ZnO (wurtzite): finding the share of Zn replaced by Cd that gives a target shear modulus

This study searches for the share of Zn replaced by Cd that brings the shear modulus of ZnO (wurtzite) to 26 GPa, to within 1 GPa, using PBEsol calculations in the unnamed plane-wave code. Only the settings 0, 33.3, 50, 83.3 and 100 % were available for the runs.

A first calculation at 0 % returns 40 GPa. The opening run sat at one end of the available settings, and the value it produced was too high. The remaining candidates all lie on one side, so 33.3 % comes next. Its result is 31 GPa.

From the last two runs, a linear estimate puts the target at about 52 %. The closest setting available is 50 %, and there the result is 26 GPa. Since this falls within the tolerance, the search is finished.